## Screening crystals that contain beryllium for a chosen band gap

Out of 12 crystals that contain beryllium, we want the one with a band gap of 4.1 eV, within 0.2 eV. Candidates are calculated in turn with PBEsol, using VASP.

For each candidate, the mean nearest-neighbour distance is already known from earlier calculations, as listed here.

| candidate | mean nearest-neighbour distance (Å) |
|---|---|
| BaBe3O4 (P-62c) | 1.731 |
| Be2SeS (I-42d) | 2.133 |
| Zn4BeCdHg2Te4Se4 (Fmm2) | 2.480 |
| BeAg2SnSe4 (I-4) | 2.367 |
| BeF2 (rutile) | 1.712 |
| MnBe3Au3Hg (R3) | 2.437 |
| Be3Hg2Se3S2 (R3m) | 2.261 |
| Ce2BeAs2Te (P-6m2) | 2.534 |
| BeCdTeSe (R3m) | 2.628 |
| NaBeBi (P6_3/mmc) | 2.762 |
| Be3CdF8 (C2/m) | 1.719 |
| Na2Be3S4 (P-6m2) | 2.209 |

In earlier results for crystals that contain beryllium, the band gap was mostly smaller where the mean nearest-neighbour distance was larger. This tells us which candidate to try next.

Starting with Be3CdF8, we get 5.2 eV.

Too high. We move to a larger mean nearest-neighbour distance and take BaBe3O4, with 1.731 Å, which gives 4.2 eV.

That matches the target 4.1 eV within the tolerance, so this is the crystal we wanted.